Which of 12 point defects in crystals that contain scandium has a defect formation energy of 3.635 eV, within 0.200 eV? We calculate the defect formation energy one candidate at a time with PET-OMat-S in UPET 0.3.1.

We already have the outward shift of the neighbours of every candidate from earlier calculations. The table shows them.

| candidate | crystal structure | defect | mean outward shift of neighbours (Å) |
|---|---|---|---|
| ScPtSb | half-Heusler | Sc-on-Sb antisite, cell of 24 atoms | -0.08 |
| LaScO3 | Pnma | La-on-Sc antisite, cell of 40 atoms | 0.19 |
| ScInN2 | P2/m | In vacancy (site 2 of 2), cell of 23 atoms | 0.10 |
| YScInN3 | Imm2 | Sc-on-In antisite, cell of 30 atoms | -0.07 |
| YScGaN3 | P3m1 | Ga vacancy, −3% biaxial strain in the (0001) plane, cell of 23 atoms | 0.11 |
| ScPdSb | Imm2 | Sb vacancy, +0.75% biaxial strain in the (110) plane, cell of 23 atoms | 0.02 |
| Sc4AlInN6 | Cmmm | Al-on-Sc antisite (site 1 of 2), cell of 24 atoms | -0.07 |
| Sc4AlN5 | C2/m | Sc vacancy (site 1 of 2), cell of 29 atoms | 0.13 |
| ScNbSi2O8 | I-4m2 | Nb-on-Si antisite (site 2 of 2), cell of 36 atoms | 0.19 |
| ScZr | P3m1 | Sc vacancy (site 2 of 5), cell of 39 atoms | -0.01 |
| ScAl3N4 | Pm-3m | Al-on-Sc antisite, cell of 32 atoms | -0.08 |
| ScV4N5 | P4/mmm | N vacancy (4-fold site), cell of 29 atoms | -0.06 |

In point defects in crystals that contain scandium, a higher defect formation energy mostly goes with a larger outward shift of the neighbours, according to earlier results. This guides the search. For the Al-on-Sc antisite in ScAl3N4, the first candidate, the defect formation energy is -0.044 eV. Since the result is too low, the next candidate has a larger outward shift of the neighbours: the Sb vacancy in ScPdSb, at 0.02 Å, giving 3.813 eV. This crystal fits, and the search is done after two runs.